Which of 13 crystals of space group C2/m that contain oxygen has a minimum direct gap of 4.31 eV, within 0.10 eV? The minimum direct gap is calculated for one candidate at a time, with LDA in VASP 6.6.1. The input structures had been relaxed with PBEsol first.

The table lists the mean atomic mass of all candidates, known beforehand.

<table>
<tr><th>candidate</th><th>mean atomic mass (u)</th></tr>
<tr><td>Ce3ZrO8</td><td>53.3</td></tr>
<tr><td>TaAlO4</td><td>45.3</td></tr>
<tr><td>ZrGeO4</td><td>38.0</td></tr>
<tr><td>ZrSiO4</td><td>30.6</td></tr>
<tr><td>Ba2TaBiO6</td><td>76.1</td></tr>
<tr><td>Ce3SnO8</td><td>55.6</td></tr>
<tr><td>In2Ge2O7</td><td>44.3</td></tr>
<tr><td>Ce3HfO8</td><td>60.6</td></tr>
<tr><td>Na2HfZnO4</td><td>44.2</td></tr>
<tr><td>Sr4GeSnO8</td><td>47.8</td></tr>
<tr><td>ScAlCu2O4</td><td>32.9</td></tr>
<tr><td>YIn2Cu3O6</td><td>50.4</td></tr>
<tr><td>Sr4TiSnO8</td><td>46.1</td></tr>
</table>

The search relies on earlier results for crystals of space group C2/m that contain oxygen. In these, the minimum direct gap is mostly smaller where the mean atomic mass is higher. Candidate 1 is Ba2TaBiO6. The calculated minimum direct gap is 2.37 eV. The value is too low, so the search moves to a lower mean atomic mass. Ce3ZrO8 has 53.3 u, and its result is 1.99 eV. The rule of thumb fails for Ce3ZrO8. Other factors besides the mean atomic mass matter. The search continues. A lower mean atomic mass is sought in the next candidate because the last result lies below the target. This leads to ZrSiO4, with 30.6 u, which gives 4.31 eV. This is the crystal the search was for. The search ends.